Which value of the thickness of a hydrogen-capped film with (110) faces brings GeSn (zinc blende) to the wanted ionisation energy

My goal was an ionisation energy of 4.56 eV for GeSn (zinc blende), within 0.03 eV, by adjusting the thickness of a hydrogen-capped film with (110) faces. I did the calculations in SIESTA 5.4.2 at the LDA level. The atomic positions and cells were taken from a prior PBE relaxation. I can't choose the setting freely. The runs can be done at 4.4, 6.6, 8.8 and 11 Å and at no other values.

Starting at 11 Å, I got a value of 4.50 eV.

The value from my first run was too low, and that run had used the last setting available in that direction. That left one side only, so I tried 8.8 Å and got 4.57 eV.

Close enough to the target, so I stopped here.